Searching among crystals that contain tungsten for a chosen Fermi velocity

The search covers 12 crystals that contain tungsten, with the goal of a Fermi velocity of 8.166 ×10⁵ m/s within 0.200 ×10⁵ m/s. One candidate at a time is calculated with r2SCAN, run in VASP. All crystals were first relaxed with PBEsol, and the calculations were then performed on the relaxed structures.

The mean atomic mass of each candidate is known beforehand and appears in the table below.

| candidate | mean atomic mass (u) |
|---|---|
| WMoN2 (P-3m1) | 77.0 |
| Al2CoW (P4/mmm) | 74.2 |
| WMo3 (Cmmm) | 117.9 |
| NiWSi2 (P4/mmm) | 74.7 |
| VWC2 (Pmm2) | 64.7 |
| TiWSi2 (R-3m) | 72.0 |
| WMo2 (Fmmm) | 125.2 |
| PtW3 (Cu3Au type) | 186.7 |
| NbW (CsCl type) | 138.4 |
| WMoN2 (Pmm2) | 77.0 |
| TiWN2 (P4/mmm) | 64.9 |
| Mn2AlW (Heusler) | 80.2 |

Among crystals that contain tungsten, a higher mean atomic mass has mostly gone together with a higher Fermi velocity in earlier results, and the search uses this as a guide. The first calculation, for TiWSi2, yields a Fermi velocity of 4.585 ×10⁵ m/s. The value is below the target. The next candidate therefore has a higher mean atomic mass: NbW, at 138.4 u, gives 8.505 ×10⁵ m/s. A straight line through the last two results puts the target at a mean atomic mass of about 132.7 u. Of the crystals left, WMo2 comes nearest (125.2 u), and it gives 8.172 ×10⁵ m/s. That value is close enough to the target of 8.166 ×10⁵ m/s, so this crystal is the one sought.